**Target minimum direct gap for ZrHfGe2O8 (I-4): search over biaxial strain in the (100) plane**

For ZrHfGe2O8 (I-4), the biaxial strain in the (100) plane giving a minimum direct gap of 6.04 eV within 0.02 eV is located by calculations with HSE06@PBE in GPAW 26.7.0. The geometries used here had been relaxed with PBE. Calculations are available only at the following settings: 0, +1, +2 and +3 %.

Run 1 is made at +2 % and gives 5.76 eV. Too low so far. The direction cannot be inferred from a single run, so the next run is at +3 %, with a result of 5.60 eV. A straight line through the last two runs reaches the target at about +0.2 %. The nearest available setting is 0 %, which gives 6.03 eV. The deviation from the target is within the tolerance. The search therefore ends.

Table of all runs, listed in the order in which they were carried out:

```
strain (%)	minimum direct gap (eV)
2	5.76
3	5.60
0	6.03
```